Search log for SiGe3S8 (C2): which share of Ge replaced by Sn gives a lattice parameter a of 8.570 Å, with a tolerance of 0.020 Å? Each point is a PET-OMat-S calculation in UPET 0.3.1. Only 0, 33.3, 66.7 and 100 % are available as settings for the runs.

The search starts at 0 %, which gives 8.497 Å. With the starting run at the edge of the range and its value too low, all remaining candidates lie on one side. Result for 66.7 %: 8.743 Å. Drawing a straight line through the two latest results puts the target at about 20 %, so 33.3 % is used as the nearest available setting. Result: 8.573 Å. That is within tolerance, so the search stops here.

The table below collects every run so far, in order of execution.

```
share replaced (%)  a (Å)
0                   8.497
66.7                8.743
33.3                8.573
```